## Worked example: which biaxial strain in the (100) plane yields the wanted mean nearest-neighbour distance for TiTaGe4 (F222)

Exercise: find the biaxial strain in the (100) plane for which the mean nearest-neighbour distance of TiTaGe4 (F222) equals 2.670 Å to within 0.001 Å. We use PBE, as implemented in SIESTA 5.4.2. Runs are possible only at the settings -0.5, 0, +0.5 and +1 %.

A first calculation at 0 % yields 2.663 Å. Physics helps here: stretching a crystal usually moves its atoms apart. The current value is too low. So we move to +0.5 %. Its result is 2.670 Å. That is close enough to 2.670 Å. No further run is needed.